Using r2SCAN in GPAW, I calculate the minimum direct gap of 12 crystals of space group Pmm2 that contain oxygen one by one until one comes to 2.73 eV, within 0.05 eV. For the structures themselves I relied on a prior relaxation with PBE.

The mean atomic mass is known for all candidates. The table below shows it.

<table>
<tr><th>candidate</th><th>mean atomic mass (u)</th></tr>
<tr><td>Sr2ScTaO6</td><td>50</td></tr>
<tr><td>Mg2ScTaO6</td><td>37</td></tr>
<tr><td>Ta3SbO10</td><td>59</td></tr>
<tr><td>ScTaPb2O6</td><td>74</td></tr>
<tr><td>SrTi2PbO6</td><td>49</td></tr>
<tr><td>Ca2ScTaO6</td><td>40</td></tr>
<tr><td>Ta3NbO10</td><td>57</td></tr>
<tr><td>HfTiPb2O6</td><td>74</td></tr>
<tr><td>CaTi2PbO6</td><td>44</td></tr>
<tr><td>ZrTiPb2O6</td><td>65</td></tr>
<tr><td>TiSnPb2O6</td><td>68</td></tr>
<tr><td>CsInSO</td><td>74</td></tr>
</table>

To pick candidates, I rely on what earlier results show for crystals of space group Pmm2 that contain oxygen: those with a higher mean atomic mass mostly have a smaller minimum direct gap.

I start with TiSnPb2O6. The calculation gives 2.35 eV.

The result is below the target. I therefore choose ZrTiPb2O6, with a lower mean atomic mass of 65 u, and get 2.74 eV.

So this crystal is the one I wanted, and I stop here.